The question is which pressure gives GaAs (wurtzite) a volume per atom of 23.032 Å³, within 0.040 Å³. Runs at several settings with SevenNet-l3i5 in SevenNet answer it. For reference, the available settings are 0, 0.5, 1 and 2 GPa, and no others.

At 1 GPa, the first calculation yields 23.393 Å³. The value so far is too high. Since pressure lowers the volume per atom, the next run moves to 2 GPa, which gives 23.029 Å³. The result meets the target within the tolerance, which ends the search after two runs. An interpolation between the runs places an exact value of 23.032 Å³ at roughly 1.992 GPa.